Target: a band gap of 0.479 eV, within 0.010 eV, for Al2Ga2B3As7 (I-4m2). Setting varied: pressure. Method: PBEsol in VASP. The accessible settings are limited to 0, 2.5, 5 and 10 GPa.

A first calculation at 0 GPa returns 0.556 eV.

Starting from an end of the range gave a value that was too high. All remaining settings lie on one side, and 2.5 GPa is next. The result is 0.511 eV.

A straight line through the last two runs reaches the target at about 4.3 GPa. The nearest available setting, 5 GPa, gives 0.462 eV.

Between 2.5 GPa and 5 GPa the result crosses 0.479 eV, yet neither setting falls within tolerance. The nearer of the two is 5 GPa, giving 0.462 eV. Interpolating linearly between them gives about 4.1 GPa for the target.